The question is which of 14 crystals that contain arsenic has an elastic constant C33 of 167 GPa, within 4 GPa. The elastic constant C33 is calculated for one candidate at a time with PBEsol in the unnamed plane-wave code.

From earlier calculations, volume per atom is available for every candidate and is given in the table below.

```json
[
  {"candidate": "Ga2InSbAs2", "structure": "P3m1", "volume per atom (Å³)": 26.49},
  {"candidate": "Al6GaBAs8", "structure": "P3m1", "volume per atom (Å³)": 21.69},
  {"candidate": "AlNi5As", "structure": "P4/mmm", "volume per atom (Å³)": 11.75},
  {"candidate": "Ga4SbAs2P", "structure": "P-42m", "volume per atom (Å³)": 23.37},
  {"candidate": "ZnInAsSe", "structure": "R3m", "volume per atom (Å³)": 25.45},
  {"candidate": "In2BiAs", "structure": "I-42d", "volume per atom (Å³)": 32.66},
  {"candidate": "CaInAsO", "structure": "P6_3mc", "volume per atom (Å³)": 20.88},
  {"candidate": "AlIn4As3P2", "structure": "I-4m2", "volume per atom (Å³)": 25.90},
  {"candidate": "In3AgAs2Se2", "structure": "P-4m2", "volume per atom (Å³)": 27.79},
  {"candidate": "Al6SbAs5", "structure": "P3m1", "volume per atom (Å³)": 23.83},
  {"candidate": "Al3GaCd4As4S4", "structure": "R3m", "volume per atom (Å³)": 23.54},
  {"candidate": "Al7Sb3As4", "structure": "R3m", "volume per atom (Å³)": 25.47},
  {"candidate": "Al2GaSb2As", "structure": "P3m1", "volume per atom (Å³)": 26.78},
  {"candidate": "GaIn5As6", "structure": "P31m", "volume per atom (Å³)": 27.20}
]
```

The choice was guided by a trend seen in earlier results for crystals that contain arsenic: a larger volume per atom mostly comes with a lower elastic constant C33.

A first calculation for In2BiAs yields 61 GPa. This is too low, so a crystal with a smaller volume per atom is taken next: Ga4SbAs2P, with a volume per atom of 23.37 Å³. It gives 105 GPa. The value is too low. A candidate with a smaller volume per atom, Al6GaBAs8 at 21.69 Å³, was calculated next and yields 167 GPa. This is therefore the crystal that was being looked for, with the target of 167 GPa met within tolerance.